Calculations with r2SCAN in VASP 6.6.1 are made, candidate by candidate, to find which of 12 sheets that contain tellurium reaches an ionisation energy of 5.267 eV within 0.060 eV. All structures had previously been relaxed using PBE+D3(BJ).

The band gap of each candidate is known from earlier calculations and is listed below.

| candidate | form | band gap (eV) |
|---|---|---|
| Sc2Te3 | 3 layers | 0.6 |
| MnBiSbTe4 | 2 layers | 0.6 |
| CrGeTe3 | 2 layers | 0.5 |
| BiSb3Te6 | single layer | 1.0 |
| BiSb3Te2Se4 | single layer | 1.2 |
| MnBi2Te4 | 2 layers | 0.8 |
| CdMoTeO6 | 2 layers | 3.4 |
| WMoTeSe3 | 2 layers | 1.0 |
| Sb2Te3 | single layer | 1.0 |
| In2Te5 | 2 layers | 1.1 |
| Sb4Te5Se | 2 layers | 0.5 |
| Bi2TeSe2 | single layer | 1.5 |

A trend is known from earlier results for sheets that contain tellurium: a larger band gap mostly goes with a higher ionisation energy. It is applied here to guide the choice. The search starts with Bi2TeSe2, which gives 6.177 eV. With the result too high, MnBi2Te4 is calculated next, as its band gap of 0.8 eV is smaller. The value obtained is 4.712 eV. By linear estimate, the target corresponds to a band gap of about 1.1 eV. The next candidate is therefore In2Te5, whose band gap is 1.1 eV. It gives 5.173 eV. A straight-line estimate through the last two results gives a band gap of about 1.2 eV. The nearest remaining candidate, BiSb3Te2Se4 at 1.2 eV, yields 5.726 eV. The search is closed without a match. A band gap between 1.1 eV and 1.2 eV is called for by the results and the search rule, but none of the untried candidates lies in that interval. The nearest value was found for In2Te5 (5.173 eV).